Using VASP with r2SCAN, we searched for the share of N replaced by O that brought the lattice parameter a of Si3N4 (I-43d) to 6.459 Å, within a tolerance of 0.002 Å. Only the settings 0, 3.12, 6.25 and 12.5 % were available for the calculations.

A first calculation was performed at 12.5 % and yielded 6.476 Å. An extreme setting was used first, and its result was too high. This left settings on one side only. Of these, 6.25 % was calculated next, with a result of 6.459 Å. The run at 6.25 % gave 6.459 Å, which met the target of 6.459 Å, after two runs in total.